## Selecting a crystal with a set minimum direct gap from crystals that contain fluorine

Which of 11 crystals that contain fluorine has a minimum direct gap of 4.8 eV, within 0.2 eV? Candidates are calculated one at a time with r2SCAN in GPAW. Crystal structures come from a prior relaxation with rev-vdW-DF2.

The mean atomic mass of each candidate is already known:

| candidate | mean atomic mass (u) |
|---|---|
| GeSnF4 (P4/nmm) | 45 |
| BaSnF4 (P4/nmm) | 55 |
| CuBiNF (P3m1) | 76 |
| Sn2AsF (Pmn2_1) | 83 |
| GeF2 (P2_12_12_1) | 37 |
| SrSnF4 (P4/nmm) | 47 |
| GeF2 (rutile) | 37 |
| SnPbF4 (P4/nmm) | 67 |
| GeF2 (Pnma) | 37 |
| Sn2OF2 (C2/m) | 58 |
| MgSiF6 (P4/mmm) | 21 |

Earlier results for crystals that contain fluorine indicate that those with a higher mean atomic mass mostly have a smaller minimum direct gap, and the search uses this.

Starting with SnPbF4, the result is 3.8 eV. Since the value is too low, the next candidate is BaSnF4, whose mean atomic mass is lower (55 u). Result: 3.9 eV. The result lies below the target, so the search moves to a lower mean atomic mass. SrSnF4, at 47 u, gives 4.0 eV. This is too low, so the next candidate has a lower mean atomic mass: GeF2 (P2_12_12_1), with 37 u. It gives 4.8 eV. This is the crystal being looked for. The search ends after four runs.